A crystal of the required minimum direct gap among crystals that contain phosphorus

Using HSE06 in VASP, we calculated the minimum direct gap of one candidate at a time, looking among 11 crystals that contain phosphorus for a value of 1.657 eV within 0.100 eV. The structures used here had first been relaxed with a different method, rev-vdW-DF2. The mean atomic mass of each candidate was already known and was listed in the table below.

| candidate | mean atomic mass (u) |
|---|---|
| AlB5P2N4 (P3m1) | 17 |
| GaBP2 (P-6m2) | 36 |
| GePbPBr (Pmn2_1) | 98 |
| MnPSe3 (C2/m) | 65 |
| Al2TlPC (P4mm) | 60 |
| VPb3PO8 (R3m) | 64 |
| InPb2PO6 (Pmm2) | 66 |
| BP (P-6m2) | 21 |
| TaPb3PO8 (R3m) | 74 |
| B3P2N (Cmcm) | 18 |
| BaSnPCl (R3m) | 81 |

The choice was guided by earlier results for crystals that contain phosphorus: among them, a higher mean atomic mass mostly came with a larger minimum direct gap.

The first candidate was B3P2N, whose minimum direct gap came out as 0.474 eV. The last value fell short of the target, so GaBP2, with its higher mean atomic mass of 36 u, was calculated next, giving 1.594 eV. With the value inside the tolerance around the target of 1.657 eV, this crystal was the answer, found after two runs.